### Tuning the lattice parameter a of Ga3Sb2P (P3m1) through the pressure

I wanted to find the pressure at which Ga3Sb2P (P3m1) has a lattice parameter a of 4.179 Å (tolerance 0.005 Å), so I ran Quantum ESPRESSO with PBE at several settings. The settings available to me are 0, 1.5, 3 and 4.5 GPa, and nothing in between.

I started at 0 GPa and got 4.216 Å.

The value so far was too high. Since pressure usually shortens the lattice parameters, I knew which side to go to, and the next run at 3 GPa gave 4.141 Å.

A straight line through the last two runs reaches the target at about 1.5 GPa. The nearest setting I could use was 1.5 GPa, and it gave 4.177 Å.

That does it: 1.5 GPa, with a value of 4.177 Å, found in three runs.